This example searches 9 crystals with the Heusler structure for a maximum atomic spin moment of 3.09 μB, within 0.10 μB. Using FLEUR with LDA, we calculate the candidates one by one. Before these calculations, the structures had been relaxed with another method, PBEsol.

We begin with what is already known. Earlier calculations provide the density of states near the Fermi level for every candidate, and these values are collected here.

\begin{tabular}{lr}
\hline
candidate & DOS within 0.2 eV of the Fermi level (states/eV per atom) \\
\hline
MnRh2Si & 0.552 \\
TaFeRu2 & 0.842 \\
MnPt2Sb & 0.614 \\
MnGaCo2 & 0.545 \\
GaFe2Ru & 1.273 \\
MnPd2Sb & 0.473 \\
LaCeMg2 & 3.447 \\
MnNi2Sb & 0.558 \\
GaCo2Re & 1.805 \\
\hline
\end{tabular}

In earlier results for crystals with the Heusler structure, the density of states near the Fermi level and the maximum atomic spin moment have mostly moved in opposite directions, so that a higher density of states near the Fermi level usually means a smaller maximum atomic spin moment. We follow this pattern when choosing the next candidate. First we calculate MnPd2Sb and obtain 3.78 μB. This is too high, so a crystal with a higher density of states near the Fermi level comes next: TaFeRu2, with 0.842 states/eV per atom. It gives 3.04 μB. So the answer is TaFeRu2, with a value of 3.04 μB. The search needed two runs.